This search covers 15 crystals of space group F-43m and targets a mean nearest-neighbour distance of 2.8311 Å within 0.0400 Å. The mean nearest-neighbour distance is calculated for each candidate in turn, with MACE-MPA-0 in MACE 0.3.16.

Each candidate's mean atomic mass is already available, as shown below.

```
candidate	mean atomic mass (u)
MnAgPtGe	107.6
Ni2CuAg	72.2
AlCu2Mo	62.5
CoCuIr4O8	72.8
InCuAgAu	120.8
BaNaHfBiO6	64.4
MnCoPtGe	95.4
LiAlPtSn	86.9
BaSrHfTiO6	54.7
SiSnSe4	77.1
Mg2InPd	67.5
Mg4SiGeO8	23.3
GaAlAs2	61.6
ScInPdPt	115.3
Be4TeO7	23.0
```

We are guided by a trend from earlier results for crystals of space group F-43m: a higher mean atomic mass mostly comes with a larger mean nearest-neighbour distance.

Our first calculation, for CoCuIr4O8, yields 2.0421 Å. The result is below the target. Next is InCuAgAu, with a higher mean atomic mass of 120.8 u, giving 2.8300 Å. This crystal fits the search, and no further candidates need to be checked.